Which of 12 crystals that contain rubidium has a band gap of 2.4 eV, within 0.1 eV? Candidates are calculated one by one, using PBE in GPAW. The crystal structures were relaxed beforehand with LDA.

Known values of mean atomic mass for the candidates are as follows.

```
candidate     structure  mean atomic mass (u)
Cs2RbTaS8         I-42m                  65.7
RbKPb2O3           R-3m                  83.9
RbNa5S6            Amm2                  32.7
Cs2RbTaO8         I-42m                  55.0
Rb4Ca3CdCl12      Im-3m                  50.0
Rb2Cr2O7           C2/c                  35.2
Rb4WSeO6             P3                  58.4
Rb2Sn2O3           R-3m                  65.2
RbKRe4As4          C2/m                 116.9
RbLaO2             R-3m                  64.1
CsRb4              C2/m                  95.0
Rb2TaNbO6        P4/mmm                  54.1
```

In crystals that contain rubidium, earlier calculations show the band gap tending to be smaller when the mean atomic mass is higher. Candidates are chosen with this in mind.

Cs2RbTaO8 was calculated first and gives 3.7 eV. Since the value is too high, the search moves to a higher mean atomic mass and takes RbKPb2O3 (83.9 u), which yields 1.5 eV. From the last two results, a linear estimate puts the target at a mean atomic mass of roughly 72.1 u. Among those left, Cs2RbTaS8 is nearest with 65.7 u. It yielded 0.9 eV. The result for Cs2RbTaS8 does not follow the trend with mean atomic mass, so the mean atomic mass is clearly not all that counts. Next comes Rb4WSeO6, chosen for its lower mean atomic mass of 58.4 u because the last result was too low, and it yields 2.4 eV. That matches the target of 2.4 eV, so this is the crystal being looked for.